The task is to find which of 14 crystals of three elements has a maximum zone-centre phonon frequency without LO shift of 362.6 cm⁻¹, to within 20.0 cm⁻¹. The maximum zone-centre phonon frequency without LO shift is calculated for one candidate at a time with PET-OMat-S in UPET 0.3.1. Known values of mean atomic mass for the candidates are as follows.

```
candidate  structure  mean atomic mass (u)
HfWO4         P4/mmm                    71
ScMoC2      P6_3/mmc                    41
CoNi6Pd       P4/mmm                    65
Ge2Sn3C9         R3m                    44
CoPd6Pt         R-3m                   112
Ni9PdPt2      P4/mmm                    85
NiRuSi2       P4/mmm                    54
NbCrN2         P-6m2                    43
Al3NiCu2       P-3m1                    44
Rh2SiGe       Pmn2_1                    77
ScVC2           R-3m                    30
Al5As4P          R3m                    47
GaAuSe2        P-3m1                   106
V3AlC2      P6_3/mmc                    34
```

In crystals of three elements, earlier calculations show the maximum zone-centre phonon frequency without LO shift tending to be lower when the mean atomic mass is higher. Candidates are chosen with this in mind. The first candidate is ScMoC2, with a maximum zone-centre phonon frequency without LO shift of 645.1 cm⁻¹. Being too high, this points towards a higher mean atomic mass. The candidate HfWO4, with a mean atomic mass of 71 u, gives 649.9 cm⁻¹. HfWO4 departs from the rule of thumb, its result lying further from the target, so the mean atomic mass alone is an imperfect guide. Since the value is too high, the search moves to a higher mean atomic mass and takes GaAuSe2 (106 u), which yields 152.9 cm⁻¹. The straight line through the two latest results meets the target at a mean atomic mass of about 91 u. Among the remaining crystals Ni9PdPt2, with 85 u, is closest, and its result is 258.9 cm⁻¹. The value falls short of the target. We therefore moved to Rh2SiGe, whose mean atomic mass is lower at 77 u, and obtained 357.3 cm⁻¹. That matches the target of 362.6 cm⁻¹, so this is the crystal being looked for.